The aim is to find the thickness of a film with (10-10) faces at which the electron affinity of CdSe (wurtzite) equals 4.44 eV to within 0.04 eV. Calculations were performed with PBE+D3(BJ) in CP2K 2026.2. Within this data set, the setting takes the values 3.7, 7.5, 11.2 and 14.9 Å only.

At 3.7 Å, the first calculation yields 3.77 eV.

An end setting was used first and its value is too low. Only one side is left to search, and 11.2 Å comes next, with 4.46 eV.

This meets the target within the tolerance, so the search terminates.